### Searching over biaxial strain in the (001) plane for a target in-plane stress in ZrHfO4 (P-4m2)

Here we search for one setting. What biaxial strain in the (001) plane brings the in-plane stress of ZrHfO4 (P-4m2) to -9.858 GPa? We accept any result within 0.900 GPa. The runs use Quantum ESPRESSO 7.5 with PBEsol. The available settings are -1.5, -0.75, +0.75 and +1.5 %. No values in between can be computed here.

Run one, at -0.75 %, gives -4.510 GPa. We are too high at the moment. Recall that more stretching needs more tensile stress. This points us to -1.5 %, which gives -9.254 GPa. The result lies within the tolerance. The search is over after two runs.